## Finding the thickness of a film with (11-20) faces that gives HfTaN2 (P-6m2) the wanted work function

The task is to find the thickness of a film with (11-20) faces that brings the work function of HfTaN2 (P-6m2) to 3.488 eV, within 0.007 eV, using PBE in SIESTA. Our options for the calculation are 4.6, 6.1, 7.6 and 9.1 Å. Any answer has to be one of these.

Starting with 6.1 Å, the result is 3.578 eV. Higher than we want. A single run can't show the direction, so we take 7.6 Å next and get 3.621 eV.

That step went the wrong way, so we go to the other side, 4.6 Å, and get 3.485 eV. So we are within the tolerance of the target and can stop here.